# Screening crystals that contain gallium for a specified minimum direct gap

To find which of 9 crystals that contain gallium reaches a minimum direct gap of 2.175 eV within 0.060 eV, the minimum direct gap is calculated for one candidate after another with PBE+D3(BJ) in GPAW.

The mean nearest-neighbour distance of each candidate is known from previous calculations:

| candidate | mean nearest-neighbour distance (Å) |
|---|---|
| AlGa3Sb4 (P3m1) | 2.6528 |
| GaAlP2 (P3m1) | 2.3662 |
| Ga2SeS (C2/m) | 2.3905 |
| AlGaIn2Te2Se2 (Pm) | 2.5836 |
| Al2GaIn9Te3Se9 (P31m) | 2.6363 |
| Ga3AsP2 (Imm2) | 2.3893 |
| Al2GaP3 (P3m1) | 2.3634 |
| GaTe (P-6m2) | 2.5632 |
| Al2Ga5InS8 (P3m1) | 2.3682 |

Earlier results for crystals that contain gallium show that those with a larger mean nearest-neighbour distance mostly have a smaller minimum direct gap. This guides the choice.

First calculated: Al2Ga5InS8, at 1.418 eV. Too low. The next choice is Al2GaP3, whose mean nearest-neighbour distance is smaller at 2.3634 Å. It yields 2.159 eV. The target value 2.175 eV is met by this crystal, and the search stops.